## Finding the biaxial strain in the (0001) plane that gives ScAlGa2O6 (R3) a chosen minimum direct gap

The aim is to find the biaxial strain in the (0001) plane giving ScAlGa2O6 (R3) a minimum direct gap of 4.025 eV, accurate to 0.050 eV. Each run is an LDA calculation in Quantum ESPRESSO 7.5. The geometries used here come from an earlier relaxation with PBE. The set of possible runs is fixed: -3, -1.5, 0, +1.5 and +3 %.

A first calculation at 0 % yields 3.711 eV.

This is below the target. With only one point, the direction is not yet clear, so we try +3 % next, which gives 3.014 eV.

A straight line through the last two runs reaches the target at about -1.4 %. The nearest available setting is -1.5 %, which gives 3.890 eV.

That was a move in the right direction, though not far enough, so we go on to -3 %, which gives 4.032 eV.

That is within the tolerance, and the search is complete.